We want to find the share of Sb replaced by As that brings the lattice parameter a of AlB3Sb4 (P-43m) to 5.10 Å, with a tolerance of 0.02 Å, using PET-OMAD-S+D3(BJ) calculations in UPET 0.3.1. Runs are available only at 0, 25, 50, 75 and 100 %, and no intermediate settings may be used.

We begin at 100 % and obtain 4.99 Å.

The value from the first run, made at an extreme setting, is too low. Because no setting lies further out on that side, the search must turn toward the others, and the next run, with 75 %, gives 5.10 Å.

This is within the tolerance of the target, so the search ends here.